Which of 12 crystals that contain gallium has a maximum zone-centre phonon frequency without LO shift of 223 cm⁻¹, within 20 cm⁻¹? To answer this, the maximum zone-centre phonon frequency without LO shift was calculated for one candidate at a time with PET-OMat-S in UPET 0.3.1.

The mean atomic mass is already known for every candidate and is listed below.

```
candidate           mean atomic mass (u)
Ga2In2BiAs3 (P3m1)                 100.4
Al5Ga5C6N2 (P3m1)                   32.4
Ti3GaN4 (Pm-3m)                     33.7
Ga6Sb3As2P (Pm)                     80.4
Al2GaPtRu2 (Cmmm)                   86.8
Ga3SbPN (Imm2)                      62.7
Al2GaInP4 (P3m1)                    45.3
AlGa4Sb2As3 (R3m)                   77.4
GaSnTe2 (P4/mmm)                   110.9
AlGaAg (R-3m)                       68.2
Ga2InN3 (I-4m2)                     49.4
AlGa2In3P6 (Pm)                     58.1
```

Among crystals that contain gallium, a higher mean atomic mass has mostly gone with a lower maximum zone-centre phonon frequency without LO shift in earlier results, and the choice of candidates follows this trend. Calculation starts with Al5Ga5C6N2, which gives 790 cm⁻¹. The value lies above the target. The search therefore moves to GaSnTe2, whose mean atomic mass of 110.9 u is higher, and obtains 82 cm⁻¹. A straight line through the last two results puts the target at a mean atomic mass of about 95.3 u. Of the remaining candidates, Ga2In2BiAs3 comes nearest (100.4 u) and gives 220 cm⁻¹. Because this result lies within the tolerance, this crystal is the one sought, identified after three runs.